## Strain along [0001] under uniaxial stress needed for a target Fermi velocity in MnCoS2 (R-3m)

Goal: find the strain along [0001] under uniaxial stress at which MnCoS2 (R-3m) has a Fermi velocity of 4.16 ×10⁵ m/s, within 0.01 ×10⁵ m/s. We use TPSS calculations in VASP. The crystal structures were relaxed with PBEsol before these calculations. Values are available at -2, -1, 0, +1 and +2 %. Other settings have no entries.

At 0 %, the first run gives 4.22 ×10⁵ m/s. This is too high. One run does not show which way to go, so a second run is made at +2 %. It gives 4.10 ×10⁵ m/s. By a straight line through the last two points, the target lies at about +1.0 %. Nearest setting: +1 %. Result: 4.16 ×10⁵ m/s. The target is met within the tolerance. The search ends after three runs.